The biaxial strain in the (0001) plane at which Ta4Nb3C7 (R3m) reaches a chosen density

Using PET-OMat-S as run in UPET 0.3.1, calculations are performed for Ta4Nb3C7 (R3m) at several values of the biaxial strain in the (0001) plane until its density lies within 0.03 g/cm³ of 11.25 g/cm³. The calculations are possible at the settings -2, -1, 0, +1 and +2 % and at no others.

The initial run is made at −2 % and gives 11.65 g/cm³.

So far the value is too high. Since stretching a crystal usually lowers its density, the next setting should lie on the side that corrects this, and 0 % was chosen. It gave 11.39 g/cm³.

A linear estimate from the last two points puts the target at roughly +1.1 %. The next run is therefore made at +1 %, the nearest available setting, and gives 11.26 g/cm³.

This result lies close enough to the target, so no further runs are needed.